The strain along [0001] under uniaxial stress at which the density of Y3InN4 (R-3m) reaches 6.60 g/cm³, within 0.01 g/cm³, was determined by calculations with PBEsol in Quantum ESPRESSO. Calculations are restricted to the settings -2.4, -1.6, -0.8 and 0 %, and no others can be run.

At -2.4 %, the first run gave 6.66 g/cm³. So far the value is too high. The next setting, -0.8 %, was picked on the side indicated by the fact that stretching a crystal usually lowers its density, and it gave 6.60 g/cm³. This lies within the tolerance, and the search was stopped after two runs.